PBEsol calculations with Quantum ESPRESSO 7.5 locate the biaxial strain in the (001) plane giving GeSn2C (P-4m2) an in-plane stress of −1.1 GPa (tolerance 0.2 GPa). The accessible settings are restricted to -2, -1, +1 and +2 %.

The first run, at +1 %, gives 1.1 GPa.
With the value too high, the next step follows from physics: more stretching needs more tensile stress. Hence −1 %, giving −1.2 GPa.
The target is reached at −1 %, with −1.2 GPa.